# A target surface energy among films with (110) faces

The aim is to find, among 13 films with (110) faces, one with a surface energy of 0.282 J/m², to within 0.070 J/m². The surface energy is calculated with PBE in SIESTA 5.4.2, one candidate at a time. Earlier calculations give the following mean nearest-neighbour distance for each candidate.

| candidate | crystal structure | film | mean nearest-neighbour distance (Å) |
|---|---|---|---|
| InBi(110) | zinc blende | 14.5 Å | 2.965 |
| AlPd(110) | CsCl type | 8.6 Å | 2.602 |
| AlCo(110) | CsCl type | 8.0 Å | 2.445 |
| NaBr(110) | rock salt | 10.6 Å | 2.942 |
| WP(110) | I4_1md | 4.5 Å | 2.439 |
| Ti2ZnSn(110) | Pmmm | 9.5 Å | 2.810 |
| HgRu2Si(110) | P4/mmm | 8.3 Å | 2.569 |
| NiCu(110) | P4/mmm | 14.0 Å | 2.479 |
| TiC(110) | zinc blende | 11.6 Å | 2.013 |
| AlCu(110) | P4/mmm | 6.2 Å | 2.607 |
| La2ZnAu(110) | P4/mmm | 8.0 Å | 3.173 |
| Na2S(110) | antifluorite | 13.9 Å | 2.806 |
| Ni2SiGe(110) | Pmm2 | 9.1 Å | 2.351 |

Earlier results for films with (110) faces show that those with a larger mean nearest-neighbour distance mostly have a lower surface energy, which guides the choice. The first candidate is TiC(110), with a surface energy of 1.986 J/m². The last result is too high, so a crystal with a larger mean nearest-neighbour distance comes next: Na2S(110), at 2.806 Å. It gives 0.439 J/m². The straight line through the two latest results meets the target at a mean nearest-neighbour distance near 2.886 Å. The next candidate, NaBr(110) (2.942 Å), returns 0.317 J/m². That matches the target of 0.282 J/m² within the tolerance, so this is the crystal looked for, found after three runs.